Calculations with HSE06 in VASP 6.6.1 were used to determine at which pressure the minimum direct gap of ScTaPb2O6 (P4/mmm) came to 3.11 eV, within 0.01 eV. The crystal structures had been relaxed with r2SCAN before these calculations were made. Runs were possible at 0, 2, 4 and 8 GPa and at no intermediate or further settings.

The search began at 0 GPa, which gave 3.17 eV.

At the outermost setting the value was too high. This left the settings on one side only, and of these 4 GPa was taken next. It gave 3.11 eV.

That value was close enough to 3.11 eV, and no further runs were made. In total the search took two runs.